Finding the strain along [1-100] under uniaxial stress that gives Ge9Sn (R3m) the wanted volume per atom

To find the strain along [1-100] under uniaxial stress that brings the volume per atom of Ge9Sn (R3m) to 24.934 Å³, within a tolerance of 0.010 Å³, a sequence of SevenNet-0 calculations was run with SevenNet. Because runs can be performed only at -3.6, -2.4, -1.2 and 0 %, the discussion that follows is confined to these settings.

The first run, at 0 %, gives 25.010 Å³. The result so far was too high, and since stretching a crystal usually gives it more volume, the next run used -1.2 %, which gave 24.939 Å³. As this result falls within the tolerance around the target of 24.934 Å³, the search stopped at this point.